**Mean nearest-neighbour distance of Cu2SeS (P3m1) as a function of biaxial strain in the (100) plane**

At which biaxial strain in the (100) plane does the mean nearest-neighbour distance of Cu2SeS (P3m1) equal 2.280 Å, within 0.001 Å? The question is answered by PBEsol calculations in GPAW 26.7.0. The setting can take only the values -3, -2, -1 and 0 %, and no others are available for calculation.

The first run, at 0 %, gives 2.286 Å.

At this stage the result was too high. It is known that stretching a crystal usually moves its atoms apart. Accordingly, the search moved to -1 %, where the calculated value was 2.280 Å.

As this is within the tolerance of the target value, no further runs were made. The search required two runs.